Among 11 crystals that contain indium, we search for one with a band gap of 3.521 eV within 0.100 eV. Candidates are computed one by one using SCAN in GPAW. The structures used here come from relaxations with PBEsol. Known values of mean atomic mass for all candidates are given in the following table.

| candidate | structure | mean atomic mass (u) |
|---|---|---|
| Al5Ga2InAs6P2 | Pm | 56 |
| GaInCu2O4 | P-3m1 | 47 |
| InAuSe2 | P3m1 | 117 |
| In2AsP | Pmn2_1 | 84 |
| GaInF6 | R-3 | 37 |
| VInO4 | Cmcm | 38 |
| ScInN2 | P4/mmm | 47 |
| Ga2InAs3 | I-4m2 | 80 |
| GaInCu2O4 | P2/m | 47 |
| GaInTe2 | R-3m | 110 |
| YScIn2N4 | Pmm2 | 52 |

The choice of candidates relies on a trend from earlier results for crystals that contain indium: a higher mean atomic mass mostly goes with a smaller band gap.

The first candidate, In2AsP, gives a band gap of 0.393 eV. Since the value is too low, VInO4 is tried next, having a lower mean atomic mass of 38 u. It yields 3.562 eV. With this, the crystal sought is found after two runs.